At which strain along [110] under uniaxial stress does the density of NiAu3 (Cu3Au type) reach 16.443 g/cm³, within 0.008 g/cm³? Calculations with MACE-MPA-0 in MACE 0.3.16 can answer this. Runs were possible at a fixed set of settings only. These were -1.5, 0, +1.5 and +3 %.

At 0 %, the calculation gives 16.496 g/cm³. The search tries +1.5 % next and gets 16.441 g/cm³. The reason for this choice is simple. The value was too high, and stretching a crystal usually lowers its density. The value is within the tolerance. No further runs are needed. Between the runs, interpolation places the exact target of 16.443 g/cm³ at around +1.45 %.